**On the biaxial strain in its plane required for a prescribed ionisation energy of GaTe (single layer)**

For GaTe (single layer), the biaxial strain in its plane is sought that yields an ionisation energy of 5.49 eV, with a tolerance of 0.01 eV. Answers are obtained from r2SCAN calculations carried out with GPAW 26.7.0. The available runs are restricted to settings of -2, -1, 0, +1 and +2 %.

The search starts at 0 % and returns 5.52 eV. The value lies above the target. To establish the direction of change, a second run at +2 % is made, giving 5.46 eV.

A straight line through the last two runs reaches the target at approximately +1.0 %. The nearest available setting, +1 %, gives 5.49 eV. This falls within the tolerance, and the search is accordingly concluded.